**Searching crystals of space group R-3c for a chosen minimum direct gap**

This example searches 9 crystals of space group R-3c for a minimum direct gap of 3.800 eV, within 0.100 eV. Using SIESTA 5.4.2 with PBE+D3(BJ), we calculate the candidates one by one.

The mean atomic mass is already known for every candidate and is listed in the table below.

| candidate | mean atomic mass (u) |
|---|---|
| Al2O3 | 20.4 |
| CaGeO3 | 32.1 |
| CaCO3 | 20.0 |
| AlInO3 | 38.0 |
| LaAlO3 | 42.8 |
| Ga2O3 | 37.5 |
| NaNO3 | 17.0 |
| CaSiO3 | 23.2 |
| AlGaO3 | 28.9 |

Earlier results for crystals of space group R-3c show that those with a higher mean atomic mass mostly have a smaller minimum direct gap, and this guides the choice of candidates.

1. The first candidate is AlGaO3, with a minimum direct gap of 2.817 eV.
2. As the value falls short of the target, a crystal with a lower mean atomic mass is chosen next. This is Al2O3, at 20.4 u, and the result is 5.942 eV.
3. Joining the last two results with a straight line points to a mean atomic mass near 26.2 u. The closest remaining candidate is CaSiO3, at 23.2 u, which yields 3.756 eV.

With this result the search ends: this crystal is the one that was looked for.